Which biaxial strain in the (110) plane gives KNaNiF4 (I4mm) a density of 3.242 g/cm³, within 0.007 g/cm³? Calculations with PBE, carried out in VASP, settle this. No settings other than -2, -1, 0, +1 and +2 % can be run.

At 0 %, the first calculation gives 3.221 g/cm³.
Because stretching a crystal usually lowers its density, the search can respond to a value that is too low in a definite way. It continues with -1 %. That run gives 3.257 g/cm³.
Between -1 % and 0 % there is no further setting to try. The target of 3.242 g/cm³ lies between their results, yet both miss the tolerance. The nearer result, 3.257 g/cm³, belongs to -1 %. A linear estimate puts the crossing at about -0.6 %.